### Finding a crystal with a chosen formation energy among crystals that contain molybdenum

The task is to find a crystal among 12 crystals that contain molybdenum whose formation energy is -0.4788 eV/atom. A deviation of 0.0200 eV/atom is allowed. We calculate one candidate after another with revPBE in GPAW 26.7.0.

We start from known values. The table shows the volume per atom of each candidate, taken from earlier calculations.

```
candidate     structure  volume per atom (Å³)
ZrMoN2            P-6m2                  11.1
MoGe2            I4/mmm                  15.5
HfMoC              P3m1                  14.4
TiTaMo2         Heusler                  16.6
TiTaMo2          P4/mmm                  16.6
NiMoSi     half-Heusler                  14.9
Al2Mo            I4/mmm                  15.7
Ta2VMoC2           P3m1                  13.1
HfTaMo2          P4/mmm                  17.9
GaMo2          P6_3/mmc                  15.6
TiMoC              P3m1                  12.8
AgPtMo6            Pm-3                  16.0
```

For crystals that contain molybdenum, earlier results link two properties. A larger volume per atom mostly comes with a higher formation energy. We pick candidates with this in mind.

The first calculation is for TiTaMo2 (P4/mmm). It gives -0.0935 eV/atom.

We are above the target. Next is Ta2VMoC2, with a smaller volume per atom of 13.1 Å³. Its result is -0.4801 eV/atom.

The tolerance is met. We have found the crystal we were looking for.